## Locating a given ionisation energy among films with (100) faces

This entry documents a search among 11 films with (100) faces for an ionisation energy of 10.02 eV (tolerance 0.10 eV), evaluating candidates individually with HSEsol in VASP. All calculations start from structures previously relaxed with PBEsol. For reference, the band gaps of the candidates, taken from earlier calculations, are as follows.

| candidate | crystal structure | film | band gap (eV) |
|---|---|---|---|
| In4AsPN2(100) | – | 8 Å, As at the surface | 1.595 |
| ZrO2(100) | P4_2/nmc | 3.6 Å | 5.105 |
| Li3ICl2(100) | I4/mmm | 11.6 Å | 4.156 |
| NaZnP(100) | P4/nmm | 6.0 Å | 1.102 |
| MgHfTiO5(100) | C2/m | 10.0 Å | 4.170 |
| SiO2(100) | rutile | 14.7 Å | 6.479 |
| HfO2(100) | – | 7 Å, O at the surface | 5.289 |
| Mg2Si2SO5(100) | – | 12 Å, S at the surface | 3.682 |
| Al2AsP(100) | Pmn2_1 | 3.9 Å | 2.772 |
| Al5As2P3(100) | Imm2 | 3.9 Å | 2.820 |
| CuAgO(100) | P4_322 | 13.2 Å | 0.769 |

Among films with (100) faces, a larger band gap has mostly gone with a higher ionisation energy in earlier results, and the search uses this as a guide. The search starts with NaZnP(100), which gives 4.28 eV. Too low, so the search moves to a larger band gap. HfO2(100), with 5.289 eV, gives 6.95 eV. Since the result is below target, SiO2(100) is chosen for its larger band gap of 6.479 eV. It gives 9.99 eV. This value lies within the tolerance, which identifies the crystal sought. The search stops after three runs.